**Finding the strain along [110] under uniaxial stress that gives AlCo (CsCl type) a target density**

For AlCo (CsCl type) we ask which strain along [110] under uniaxial stress gives a density of 6.160 g/cm³ within 0.004 g/cm³. The answer comes from a series of PBE calculations carried out in CP2K 2026.2. Only 0, +0.75, +1.5 and +2.25 % can be chosen as settings for a run.

The first run, at +0.75 %, gives 6.189 g/cm³. So far the result is too high. We know that stretching a crystal usually lowers its density, and this tells us which side to move to. The next setting is +1.5 %, and it gives 6.162 g/cm³. With this, we are within the tolerance of the target, and no further runs are needed.